We search 13 crystals that contain molybdenum for a density of 4.588 g/cm³, allowing a tolerance of 0.400 g/cm³. Each candidate is treated individually with MACE at the MACE-MPA-0 level.

The following table gives the known mean atomic mass for all candidates.

```
candidate  structure  mean atomic mass (u)
CrMoPb2O8      I-4m2                    58
PtMo2            R32                   129
TaMoN2          Imm2                    76
W2MoO9         P-3m1                    51
Co5W2Mo         Cmmm                    95
HfMoCN          P3m1                    75
MoSiGe        P3_212                    66
ZrCr2MoN4       P3m1                    43
PtRh2Mo         Pmm2                   124
TaMoAs4         P2/m                    96
WMo5          P4/mmm                   111
Al12Mo          Im-3                    32
Ti2FeMo         P2/m                    62
```

The choice of the next candidate is informed by earlier results for crystals that contain molybdenum, in which the density tends to be higher where the mean atomic mass is higher.

Calculation of the density of MoSiGe, the first candidate, gives 7.563 g/cm³. The result being too high, the search proceeds to ZrCr2MoN4, whose mean atomic mass of 43 u is lower. It returns 7.281 g/cm³. With the result too high, Al12Mo is selected for its lower mean atomic mass (32 u). Its calculated value is 3.263 g/cm³. Based on the results obtained so far and the rule guiding the search, the desired crystal would be expected to have a mean atomic mass between 32 u and 43 u. None of the remaining candidates falls within this interval, so the search concludes without a match after three runs. The closest result was that of Al12Mo, at 3.263 g/cm³.